Target: a formation energy of −1.892 eV/atom, within 0.070 eV/atom, among 9 crystals that contain indium. Candidates were calculated one by one with SevenNet-l3i5 in SevenNet 0.13.0.

For each candidate, the mean nearest-neighbour distance from earlier calculations is as follows:

<table>
<tr><th>candidate</th><th>structure</th><th>mean nearest-neighbour distance (Å)</th></tr>
<tr><td>LaInCu2</td><td>Heusler</td><td>2.9818</td></tr>
<tr><td>HfZnIn2O6</td><td>P-6m2</td><td>2.0641</td></tr>
<tr><td>In2CdSnO6</td><td>P-6m2</td><td>2.0981</td></tr>
<tr><td>GaIn5Sb5P</td><td>Cm</td><td>2.7205</td></tr>
<tr><td>In4As3N</td><td>P-43m</td><td>2.4165</td></tr>
<tr><td>GaIn2P3</td><td>P3m1</td><td>2.4770</td></tr>
<tr><td>AlIn4P5</td><td>R3m</td><td>2.5139</td></tr>
<tr><td>Zn2AlInO5</td><td>P6_3/mmc</td><td>1.9734</td></tr>
<tr><td>AlIn3As2P2</td><td>Fmm2</td><td>2.4993</td></tr>
</table>

Earlier results for crystals that contain indium suggest that the formation energy is mostly higher where the mean nearest-neighbour distance is larger, and the search uses this as a guide. The first candidate is GaIn5Sb5P, with a formation energy of −0.132 eV/atom. The result is above the target, so we moved to Zn2AlInO5, whose mean nearest-neighbour distance is smaller at 1.9734 Å. It gives −1.906 eV/atom. This meets the target of −1.892 eV/atom, so it is the crystal in question.